# Selection from crystals of space group P4/mmm by maximum zone-centre phonon frequency without LO shift

Among 14 crystals of space group P4/mmm, a crystal with a maximum zone-centre phonon frequency without LO shift of 252.82 cm⁻¹, within 20.00 cm⁻¹, was sought. The maximum zone-centre phonon frequency without LO shift was calculated for one candidate at a time with MACE-MPA-0 in MACE 0.3.16. For each candidate, the volume per atom is available from earlier calculations and is given in the following table.

| candidate | volume per atom (Å³) |
|---|---|
| CaGe2PbO6 | 11.4 |
| Ti4CuPd | 18.5 |
| LaPbB12 | 10.5 |
| Al5CoRu4 | 13.2 |
| In3ClO4 | 15.5 |
| LiZr2PO6 | 14.0 |
| Pb2BiAsO6 | 15.1 |
| Rb2TaNbO6 | 13.7 |
| Al4CuAg | 18.4 |
| Ge3SnTeSe3 | 25.1 |
| ScPb2SbO6 | 13.8 |
| Sr2NbSnO6 | 13.8 |
| Sr3Zr2RuO9 | 14.1 |
| Zr2FePbO6 | 14.6 |

For crystals of space group P4/mmm, earlier results indicate that the maximum zone-centre phonon frequency without LO shift tends to be lower when the volume per atom is larger. This was used to select the next candidate.

Starting with Sr3Zr2RuO9, the maximum zone-centre phonon frequency without LO shift comes out as 757.94 cm⁻¹. Since the value exceeds the target, Ti4CuPd was taken next because of its larger volume per atom of 18.5 Å³. The result is 241.04 cm⁻¹. The result matches the target of 252.82 cm⁻¹ within the tolerance, so this is the crystal sought.